To determine the number of layers that gives AuBr (P4_2/ncm) a band gap of 2.51 eV (within 0.02 eV), I performed calculations with HSE06@PBE in GPAW 26.7.0. The atomic positions and cell shapes are those obtained by an earlier relaxation with PBE+D3(BJ). The available data are limited to the settings 1, 2, 3 and 5 layers.

The first run, at 5 layers, gives 2.39 eV. I began at one end of the range of settings, and the result there was too low. All remaining candidates lie on the opposite side, so the second run uses 3 layers. It gives 2.42 eV. That step was in the right direction but too short. The next run, further on at 2 layers, gives 2.51 eV. This lies within the tolerance of the target, so I end the search here, after three runs.